For GaSe (P-6m2), the question is which strain along [1-100] under uniaxial stress gives a volume per atom of 24.555 Å³, with a tolerance of 0.020 Å³. The runs use HSE06+D3 in VASP. Calculations are available only at -3.6, -2.4, -1.2 and 0 %.

The search begins at 0 %, which gives 25.030 Å³.

The value found up to this point is too high. Stretching a crystal usually gives it more volume, so the search moves to −1.2 %, where the result is 24.852 Å³.

A straight line through the last two runs reaches the target at about −3.2 %. The nearest available setting is −3.6 %, which gives 24.562 Å³.

Since the value is now within the tolerance, no further runs are needed. The search took three runs in all.